Using GPAW with PBE0@PBE, the workflow calculates the band gap of 12 crystals that contain silicon one by one until it finds a value of 1.5 eV, within 0.2 eV. Structural relaxation was carried out earlier with PBEsol, and the relaxed structures served as input for these calculations.

Each candidate's mean atomic mass is already known and serves as a guide. The values are listed below.

| candidate | structure | mean atomic mass (u) |
|---|---|---|
| Si3Ge3N8 | P-6 | 29.59 |
| SnSiO4 | P321 | 35.13 |
| MgSiSe3 | R-3 | 57.86 |
| Si7Sn | P-4m2 | 39.41 |
| Ga4SiO8 | C2/m | 33.46 |
| SnSiO4 | Pnc2 | 35.13 |
| SiSn | wurtzite | 73.40 |
| Na4SiCS6 | C2 | 27.03 |
| SiGeO4 | F-43m | 27.45 |
| Cd2SiSnO6 | R3 | 46.76 |
| HfSiGeSnO8 | I-4 | 43.83 |
| SiO2 | P4_12_12 | 20.03 |

Among crystals that contain silicon, earlier results show that those with a higher mean atomic mass mostly have a smaller band gap. This guides the choice of the next candidate.

The first calculation, for MgSiSe3, yields 2.2 eV. With the last result too high, SiSn is chosen next for its higher mean atomic mass of 73.40 u. Its calculation gives 1.4 eV. With this value the crystal meets the requirement, and no further candidates need to be calculated.